Crystals that contain antimony screened for a target Debye temperature

Calculations with SevenNet-l3i5 in SevenNet are used to search 10 crystals that contain antimony. The target is a Debye temperature of 401.04 K, with a tolerance of 10.00 K. One candidate is calculated at a time.

The table gives the mean atomic mass of each candidate. These values are known in advance.

```
candidate,structure,mean atomic mass (u)
LaTi2SbO6,Cm,45
Al5GaSb3As3,Pm,66
Hg6Sb3As,R-3m,164
TaSbO5,Amm2,55
Ba2AlSbO6,P4/mmm,52
Al2GaInSb4,R3m,91
Cd2Si2Sb3As,C2,90
AlGaIn2Sb4,R3m,102
In2Ni6BiSb,Pmm2,91
AlGa5SbN5,Cm,47
```

Among crystals that contain antimony, a higher mean atomic mass mostly goes with a lower Debye temperature. We use this to guide the search.

We begin with Hg6Sb3As. The result is 69.08 K.

The value is too low. A lower mean atomic mass is called for, so Cd2Si2Sb3As comes next (90 u). The result is 179.36 K.

This is too low. The next candidate should have a lower mean atomic mass. We take AlGa5SbN5, with a mean atomic mass of 47 u. It gives 298.12 K.

Too low. We move to a lower mean atomic mass and select LaTi2SbO6, with 45 u. There the value is 402.18 K.

This crystal meets the requirement, and the search ends.